KI (CsCl type): setting the band gap through the choice of biaxial strain in the (001) plane

To find the biaxial strain in the (001) plane at which KI (CsCl type) has a band gap of 3.06 eV (within 0.01 eV), I ran a series of PBEsol calculations in FLEUR MaX-R8.1. Before these calculations, the structures were relaxed with a different method, PBE. Please keep in mind that only 0, +1, +2 and +3 % can be computed. Intermediate settings are not accessible.

At 0 %, the calculation gives 3.14 eV. An extreme setting was used first, and the value it produced is too high. The remaining options are all on one side, so the next run is at +1 %, with the result 3.06 eV. The result is within the tolerance, which ends the search after two runs.